**Selecting from crystals that contain tin by target mean nearest-neighbour distance**

This brief searches 11 crystals that contain tin for a mean nearest-neighbour distance of 2.1890 Å within 0.0300 Å. Candidates are calculated one by one with r2SCAN in GPAW. Each candidate's mean atomic mass is known in advance:

```
candidate     structure  mean atomic mass (u)
BaSr2Sn3O9       P4/mmm                    54
Cu3Sn             Fm-3m                    77
Ge2SnTe2Se           Cm                   100
SiSnC2             Pmm2                    43
Cu2GeSnP4           I-4                    55
PtSn2          fluorite                   144
Ge3SnSe4           C2/m                    82
Sn8Pb2Te8SeS       Cmmm                   125
Zr2Sn2SeS7           Cm                    60
Ca3Hf3Sn2C2       P-4m2                    92
Sn3Pb5Se8          P2/m                   126
```

Among crystals that contain tin, a higher mean atomic mass has mostly gone with a larger mean nearest-neighbour distance in earlier results. The choice follows this.

A first calculation, for Ge2SnTe2Se, gives 2.7411 Å. Too high, so the search moves to a lower mean atomic mass and takes BaSr2Sn3O9, with 54 u. The result is 2.2012 Å. The search ends with this crystal, which meets the target after two runs.